**Searching crystals that contain palladium for a chosen density**

In this example we search 10 crystals that contain palladium for one with a density of 14.0 g/cm³, within 0.3 g/cm³. Each candidate's density is calculated in turn with PBEsol in VASP. The table below lists the mean atomic mass of each candidate, which is already known.

| candidate | mean atomic mass (u) |
|---|---|
| Pd8Mo (I4/mmm) | 105 |
| Ni5Pd (P2/m) | 67 |
| CoPdPt (P3m1) | 120 |
| Fe2PdPt (Pmmm) | 103 |
| Y3Al3Ni2Pd (P-6) | 63 |
| Co3Ni2Pd (P3m1) | 67 |
| AuPd3 (Cu3Au type) | 129 |
| Ni3PdSn4 (Pm) | 95 |
| Sr2PdSe3 (Immm) | 86 |
| AgAuPdSn (Pmn2_1) | 132 |

We can use earlier results for crystals that contain palladium here: those with a higher mean atomic mass mostly have a higher density, so this guides the choice.

1. Our first calculation is for Y3Al3Ni2Pd, and it gives 5.8 g/cm³.
2. That falls short of the target, so we choose a candidate with a higher mean atomic mass, namely AuPd3 at 129 u. The calculation gives 14.2 g/cm³.

This lies within the tolerance, so we have found our crystal after two runs.